For MgO (rock salt), the shear strain between [001] and [110] giving a band gap of 6.356 eV, within 0.009 eV, was sought. The runs used HSE06@PBE in GPAW. Before these calculations, all structures had been relaxed with PBEsol. Runs were available for 0, +1.5, +3 and +4.5 %, and only for these.

The search began at 0 %, which gave 6.465 eV. The first run used a setting at one end of the range and gave a value that was too high. The search therefore moved to the only side left and tried +3 %, which gave 6.350 eV. With this the target of 6.356 eV was met within the tolerance, and the search stopped. By interpolating between the runs, the setting for exactly 6.356 eV was estimated at about +2.84 %.